The aim was to find which of 8 crystals of space group Pmmm has a transverse speed of sound of 2.521 km/s, within 0.100 km/s. Candidates were calculated one after another using SevenNet-0 in SevenNet. The following table lists the mean atomic mass, which is known for every candidate.

```
candidate,mean atomic mass (u)
Zr2SiSnO8,38.1
CoNiW2,121.3
Cs2CdPbBr3Cl3,93.1
NiPt3S4,96.5
InCuAgIr,119.6
Ti2SiSnO8,30.9
Hf2SiSnO8,52.6
HfVN2,64.4
```

For crystals of space group Pmmm, earlier results indicate that the transverse speed of sound is mostly lower where the mean atomic mass is higher. The choice of candidates follows this trend.

The first candidate was Ti2SiSnO8, with a transverse speed of sound of 4.517 km/s. With the result above the target, we turned to Cs2CdPbBr3Cl3, whose mean atomic mass of 93.1 u is higher. It yielded 1.439 km/s. Drawing a straight line through the last two results gives a mean atomic mass of about 71.2 u for the target. We chose HfVN2, at 64.4 u, and obtained 2.375 km/s. A linear estimate based on the last two results points to a mean atomic mass of about 59.9 u. The next candidate was therefore Hf2SiSnO8, at 52.6 u, which gave 3.511 km/s. The search ended without a match. Given the results so far and the rule that guided the search, the wanted crystal should have a mean atomic mass between 52.6 u and 64.4 u. None of the untried candidates falls within this interval. The closest result was that of HfVN2, at 2.375 km/s.